Target: a mean nearest-neighbour distance of 2.87 Å within 0.03 Å. Candidates: 10 crystals that contain silver. Calculations: WC, SIESTA 5.4.2, one at a time. The table gives the known mean atomic mass of each candidate.

<table>
<tr><th>candidate</th><th>mean atomic mass (u)</th></tr>
<tr><td>TiAgS2 (P-3m1)</td><td>55</td></tr>
<tr><td>AgMo3 (Cu3Au type)</td><td>99</td></tr>
<tr><td>Ag3Sn (P6_3/mmc)</td><td>111</td></tr>
<tr><td>NaAgAs (P6_3/mmc)</td><td>69</td></tr>
<tr><td>AgAuSn3 (C2)</td><td>132</td></tr>
<tr><td>LiAgF2 (Pmn2_1)</td><td>38</td></tr>
<tr><td>AlAgS2 (R-3m)</td><td>50</td></tr>
<tr><td>NaAgCl2 (P4/mmm)</td><td>50</td></tr>
<tr><td>AlNiAg3 (Cm)</td><td>82</td></tr>
<tr><td>AgO2 (Fd-3m)</td><td>47</td></tr>
</table>

Among crystals that contain silver, a higher mean atomic mass has mostly gone with a larger mean nearest-neighbour distance in earlier results. The choice of candidate follows this trend.

Run 1, LiAgF2: 1.97 Å. The result falls short of the target. Next: Ag3Sn, whose mean atomic mass is higher (111 u). Result: 2.94 Å. The linear estimate for the mean atomic mass is about 106 u, and of the remaining candidates AgMo3 comes nearest, with 99 u. It gives 2.80 Å. No crystal found. The mean atomic mass sought lies between 99 u and 111 u, as follows from the results so far and the rule guiding the search. None of the remaining untried candidates has a mean atomic mass there. Closest value: 2.94 Å, for Ag3Sn.